The aim is to find the biaxial strain in the (001) plane at which Mn2AlAu (Pmmm) has a maximum atomic spin moment of 3.273 μB within 0.010 μB, using PBE calculations in CP2K. Before the property calculations, each structure was relaxed with PBEsol. Runs are available only at -1.5, -0.75, 0, +0.75 and +1.5 %.

A first calculation at 0 % yields 3.292 μB. The result is above the target. To learn the direction, a run at -1.5 % follows, which gives 3.193 μB. The target lies between the results at -1.5 % and 0 %, so the next run is at -0.75 %, which gives 3.244 μB. Neither -0.75 % nor 0 % gives a result within the tolerance, although the target of 3.273 μB falls between them. These are neighbouring settings, so no other choice remains. The closest result is 3.292 μB, for 0 %, and a straight line between the two points reaches the target at about -0.30 %.

The following table gives every run in the sequence in which it was carried out.

| strain (%) | max. spin moment of an atom (μB) |
|---|---|
| 0 | 3.292 |
| -1.5 | 3.193 |
| -0.75 | 3.244 |